The biaxial strain in the (100) plane that gives Al8Cu4AgIr3 (Cm) a chosen volume per atom

The search varies the biaxial strain in the (100) plane until the volume per atom of Al8Cu4AgIr3 (Cm) matches 15.27 Å³ within 0.02 Å³, using PBE in the unnamed plane-wave code. Runs are possible at -1, -0.5, 0, +0.5 and +1 % only.

The first run, at 0 %, gives 15.17 Å³.

So far the result is too low, and stretching a crystal usually gives it more volume. The next run therefore uses +1 % and yields 15.36 Å³.

A straight line through the two latest results meets the target near +0.53 %. The closest available setting is +0.5 %, which gives 15.26 Å³.

The value falls within the tolerance of the target, which ends the search.